# Crystals that contain indium screened by volume per atom

This search looks among 11 crystals that contain indium for a volume per atom of 13.9 Å³ within 0.6 Å³. Candidates are taken one by one, and each is calculated with r2SCAN in VASP 6.6.1.

The mean atomic mass of each candidate is already known and is listed below.

```
candidate          structure  mean atomic mass (u)
GaInS3                I4/mcm                  56.1
AlInO3                I4/mcm                  38.0
AlGaIn2As2P2            Cmm2                  67.3
Al2In3As3P2               Cm                  68.5
InPS4                    I-4                  45.7
In2Cu           antifluorite                  97.7
K2InAuCl6              Fm-3m                  60.3
Al3Ga6In2SbP12            C2                  50.9
Mg3Zn3In4N8               C2                  46.7
Sc3Zn2InO8              R-3m                  36.3
AlGa6InSb8             F-43m                  95.9
```

Among crystals that contain indium, a higher mean atomic mass has mostly gone with a larger volume per atom in earlier results. This guides which candidate to try next. First, AlGa6InSb8 is calculated, with a result of 29.7 Å³. Because the last result is too high, the next choice is Mg3Zn3In4N8, a crystal with a lower mean atomic mass (46.7 u). It gives 13.7 Å³. This crystal meets the target within the tolerance, and no further candidates need to be checked.